Out of 15 crystals of space group P3m1, we want one whose minimum direct gap comes to 2.9 eV, with a tolerance of 0.1 eV. The minimum direct gap is computed with PBE0 in VASP, one candidate after another. We did not relax the structures with the same method. They had already been relaxed with PBEsol. Before starting, here is the mean atomic mass of every candidate, taken as known.

| candidate | mean atomic mass (u) |
|---|---|
| Al5InP6 | 36 |
| Al5InSb6 | 82 |
| HgPbSe2 | 141 |
| TiSiC2 | 25 |
| YAlO3 | 33 |
| GaInN2 | 53 |
| Al5InAs6 | 58 |
| LuCuS2 | 76 |
| Cd3HgTe2SeS | 113 |
| AlGa3In2P6 | 54 |
| Si3Ge | 39 |
| CaMgZnO3 | 30 |
| ZnHgO2 | 74 |
| Al2Ga4As5N | 60 |
| AlBPN | 21 |

For crystals of space group P3m1, earlier results suggest that the mean atomic mass and the minimum direct gap move in opposite directions: a higher mean atomic mass mostly means a smaller minimum direct gap. The choice of candidate follows this rule.

The first candidate is Al5InSb6, and its minimum direct gap comes out as 2.2 eV. Since the result is too low, the next candidate should have a lower mean atomic mass. We take Al2Ga4As5N (60 u) and get 0.6 eV. The result for Al2Ga4As5N breaks the rule of thumb, a reminder that the mean atomic mass is not the only factor. The search continues. We are below the target. The next crystal, AlBPN, has a lower mean atomic mass (21 u) and gives 2.9 eV. This is the crystal we were looking for, so the search stops here.